### Mean nearest-neighbour distance of CuAuSnBi (P3m1) as a function of biaxial strain in the (11-20) plane

Which biaxial strain in the (11-20) plane gives CuAuSnBi (P3m1) a mean nearest-neighbour distance of 2.727 Å, within 0.002 Å? Runs with PBE in GPAW 26.7.0 settle it. Calculations can be done at -2, -1, 0, +1 and +2 % and at no other setting.

Starting at +2 % gives 2.761 Å. The current value is too high. It is known that stretching a crystal usually moves its atoms apart. This points to +1 %, and the run there gives 2.751 Å. The last two results, joined by a straight line, hit the target at about -1.4 %. A run at -1 %, the nearest setting, gives 2.727 Å. That result is close enough to 2.727 Å. The search stops after three runs.